Target band gap across crystals that contain nitrogen

One at a time, 11 crystals that contain nitrogen are calculated with r2SCAN+D3(BJ)-ATM in the unnamed code until one reaches a band gap of 1.67 eV, within 0.08 eV.

The table lists the known mean atomic mass of each candidate.

| candidate | structure | mean atomic mass (u) |
|---|---|---|
| Sc3Al3GaIn4BN12 | P3 | 38.49 |
| Ga3InN4 | Pm | 47.50 |
| Al4B4As3PN4 | P-6m2 | 28.93 |
| Zr3Ge3N8 | Imm2 | 43.12 |
| Zr3TiN4O2 | Amm2 | 40.96 |
| ZnSnN2 | P-6m2 | 53.03 |
| HfWCN | P3m1 | 97.09 |
| TaMo2N3 | P-6m2 | 69.15 |
| AlBPN | P3m1 | 20.69 |
| H2SeC4N | P2_1/c | 17.88 |
| Zr3N4 | I-43d | 47.10 |

The choice draws on earlier results for crystals that contain nitrogen: there, a higher mean atomic mass usually comes with a smaller band gap.

1. First calculated is Ga3InN4: 1.39 eV.
2. Below the target. Next is Zr3TiN4O2, whose mean atomic mass is lower at 40.96 u, giving 1.58 eV.
3. The last two results, joined by a straight line, place the target at a mean atomic mass of about 37.86 u. Sc3Al3GaIn4BN12, at 38.49 u, is nearest and gives 1.70 eV.

With this result, the crystal sought is found after three runs.